# Pressure as a means of setting the mean nearest-neighbour distance of Co4RuSi10 (C2/m)

For Co4RuSi10 (C2/m), we seek the pressure that brings the mean nearest-neighbour distance to 2.283 Å, allowing a deviation of 0.002 Å. The values come from UPET calculations with PET-OMat-S. Calculations are available at 0, 2, 4 and 8 GPa and at no other settings.

We begin at 0 GPa, where the calculation yields 2.302 Å. The value so far is too high. Since pressure usually brings the atoms closer together, the next setting is 4 GPa, which gives 2.284 Å. With this result inside the tolerance, the search stops here, having taken two runs.